Screening films with (110) faces by work function

We calculate the work function of 13 films with (110) faces one by one with PBE in GPAW until one reaches 3.801 eV within 0.050 eV.

The following table collects the mean nearest-neighbour distance of the candidates from earlier calculations.

```
candidate      crystal structure                     film  mean nearest-neighbour distance (Å)
CuPt(110)                 P4/mmm                    3.9 Å                                2.638
Ti2V3Fe5(110)                  –  10 Å, Ti at the surface                                2.406
AlFeCo2(110)              P4/mmm                    8.1 Å                                2.419
ScTaGe4(110)                F222                    8.9 Å                                2.630
FeNi(110)                      –   9 Å, Fe at the surface                                2.489
Fe3Ru2(110)                    –  10 Å, Ru at the surface                                2.450
In4Au(110)                  Ccce                   11.4 Å                                2.844
Ti3Mo4(110)                 C2/m                    4.2 Å                                2.456
LiCdAg2(110)             Heusler                   11.7 Å                                2.815
TiTaSi4(110)                F222                    4.2 Å                                2.514
ScHfRu2(110)                   –   9 Å, Hf at the surface                                2.722
NiPtSi(110)         half-Heusler                    3.9 Å                                2.372
Al3NiRu(110)                I4mm                    8.7 Å                                2.488
```

For films with (110) faces, earlier results show that the work function mostly falls as the mean nearest-neighbour distance rises, with a larger mean nearest-neighbour distance giving a smaller work function. This steers the search.

The search begins with TiTaSi4(110). Its work function is 4.092 eV. The result is too high, so we move to a crystal with a larger mean nearest-neighbour distance: ScTaGe4(110), with 2.630 Å. It gives 3.833 eV. This crystal is the one the search looks for, so it ends here.